**Locating the biaxial strain in its plane at which MoO3 (single layer) reaches a target film height**

Using SIESTA with WC, we locate the biaxial strain in its plane at which MoO3 (single layer) reaches a film height of 6.17 Å to within 0.01 Å. The available settings are limited to -2, -1, 0, +1 and +2 %.

At 0 %, the first calculation yields 6.29 Å. The result lies above the target, so we probe +2 % to see which way the value moves. This run gives 6.16 Å. This lies within the tolerance of the target, and the search ends here. Interpolation between the runs gives about +1.85 % as the setting for exactly 6.17 Å.